Notes on biaxial strain in the (100) plane and the target density of Nb3MoS8 (Cm)

The density of Nb3MoS8 (Cm) should come to 4.944 g/cm³ (tolerance 0.020 g/cm³). The biaxial strain in the (100) plane is varied, and each setting is calculated with PBE+D3(BJ) in GPAW. Runs can be done only at -2.4, -1.2, 0, +1.2 and +2.4 %.

The first setting tried is 0 %, which gives 4.836 g/cm³. So far the value is too low. Known from physics: stretching a crystal usually lowers its density. Next run uses −2.4 % and gives 5.035 g/cm³.

A straight line through the last two runs reaches the target at about −1.3 %. The nearest available setting is −1.2 %, which gives 4.933 g/cm³. This meets the target of 4.944 g/cm³. Search ends.